The target is a minimum direct gap of 4.21 eV with a tolerance of 0.06 eV, among 8 crystals of space group I4/m that contain oxygen. Calculations use WC in SIESTA, one candidate at a time.

Earlier calculations give the mean nearest-neighbour distance of each candidate:

| candidate | mean nearest-neighbour distance (Å) |
|---|---|
| Ca2ZrTiO6 | 2.060 |
| Sr2HfTiO6 | 2.097 |
| Sr2HfSnO6 | 2.166 |
| HfO2 | 1.975 |
| Sr2ZrTiO6 | 2.102 |
| Sr2HfPbO6 | 2.175 |
| ZrO2 | 1.995 |
| Sr2ScNbO6 | 2.119 |

In earlier results on crystals of space group I4/m that contain oxygen, the minimum direct gap was mostly smaller for those with a larger mean nearest-neighbour distance. This trend guides the choice.

Sr2ScNbO6 is calculated first and gives 2.99 eV.

This is too low, so the next candidate has a smaller mean nearest-neighbour distance: ZrO2, at 1.995 Å. It gives 4.18 eV.

This crystal is the match, and the search concludes.